# Adjustment of biaxial strain in the (110) plane to reach the required mean nearest-neighbour distance of KLiSe (P4/nmm)

Calculations with PET-MAD-S 1.6 in UPET were run to find the biaxial strain in the (110) plane that brought the mean nearest-neighbour distance of KLiSe (P4/nmm) to 2.881 Å within 0.001 Å. Runs were restricted to -0.75, 0, +0.75 and +1.5 %.

A first calculation at 0 % returned 2.871 Å.

The last result was too low. The next setting, +0.75 %, was chosen on the side indicated by the fact that stretching a crystal usually moves its atoms apart. It gave 2.880 Å.

The tolerance was met, and the search ended here.